At which strain along [111] under uniaxial stress the mean nearest-neighbour distance of Sn (diamond) comes to 2.809 Å, within 0.001 Å, is settled here by calculations with PBEsol in GPAW 26.7.0. Only the settings -1.5, 0, +1.5 and +3 % were available for the runs.

First, +1.5 % is tried, giving 2.829 Å.

It is known that stretching a crystal usually moves its atoms apart. With the present value too high, the next run therefore uses -1.5 %, which yields 2.809 Å. Here the tolerance is met, and the search stops after two runs in total.